From 9 crystals of three elements, a crystal with a mean nearest-neighbour distance of 2.77 Å, within 0.01 Å, was sought. Each candidate was calculated individually with BLYP+D3 in SIESTA. The table below lists the mean atomic mass, known in advance for each candidate.

| candidate | mean atomic mass (u) |
|---|---|
| GaInSb2 (P3m1) | 107 |
| Si2GeO6 (C2) | 25 |
| AlIn3Sb4 (Cm) | 107 |
| CsSnI3 (cubic perovskite) | 126 |
| MgCdCl4 (C2/m) | 46 |
| Mg3ZnS4 (Cmmm) | 33 |
| GaInAs2 (P3m1) | 84 |
| ZnCdCl4 (C2/m) | 53 |
| MgZnSe2 (Pmc2_1) | 62 |

Earlier results for crystals of three elements had shown a tendency for those with a higher mean atomic mass to have a larger mean nearest-neighbour distance as well, and the search made use of this.

The initial candidate, CsSnI3, gave a mean nearest-neighbour distance of 3.39 Å.

The result was too high, so a crystal with a lower mean atomic mass was chosen next: GaInAs2, with a mean atomic mass of 84 u. It gave 2.56 Å.

The value was below the target. A crystal with a higher mean atomic mass, GaInSb2 at 107 u, was calculated next and yielded 2.77 Å.

With this result, the crystal that was looked for had been found.